Finding the biaxial strain in the (001) plane that gives ZrHfO4 (Pmmn) its target band gap

This memo tracks a search: for ZrHfO4 (Pmmn), what biaxial strain in the (001) plane brings the band gap to 6.37 eV within 0.02 eV? Each run uses HSE06@PBE in GPAW. The geometries were taken as relaxed with PBE, a different method from the one used for these results. The choice is restricted to the settings we can actually run, which are -1.6, -0.8, 0, +0.8 and +1.6 %.

The first run, at +0.8 %, gives 6.09 eV.

Since the result is too low and a single run gives no direction, we add a run at -0.8 %, which gives 6.30 eV.

From the last two runs, a linear estimate lands at about -1.33 %. The closest setting we can use is -1.6 %. Result: 6.37 eV.

That result is within the tolerance, which wraps up the search after three runs.